Screening crystals that contain silicon for a target value of the minimum direct gap

Among 13 crystals that contain silicon, one is sought whose minimum direct gap equals 5.781 eV within 0.200 eV. The candidates are calculated one after the other with PBEsol in GPAW. The crystal structures had been relaxed with PBE before these calculations.

The mean atomic mass is known for every candidate and is given in the following table.

```
candidate             mean atomic mass (u)
ZrSi2GeO8 (Pm)                        29.0
Sc2Si2O7 (C2/m)                       23.5
TiSiCO6 (P2)                          20.4
SiO2 (P3_221)                         20.0
SiC (wurtzite)                        20.0
Si3Sn (Pmn2_1)                        50.7
Si3Ge4Sn (P-4m2)                      61.7
Si11Sn (Cm)                           35.6
ZrSi2Ge3N8 (Pm)                       34.1
HfSi2O6 (C2)                          36.7
Cs2CdFeSi6N6 (Fm-3m)                  42.9
Si3N4 (Fd-3m)                         20.0
SiGe4PbN8 (C2/m)                      45.6
```

The choice is guided by earlier results for crystals that contain silicon: where the mean atomic mass is higher, the minimum direct gap mostly takes a smaller value.

For Cs2CdFeSi6N6, the first candidate, the calculation gives 1.972 eV. The result lies below the target. The next choice is therefore SiO2, whose mean atomic mass of 20.0 u is lower. Its result is 5.918 eV. As this agrees with the target value of 5.781 eV within the tolerance, this crystal is the one sought.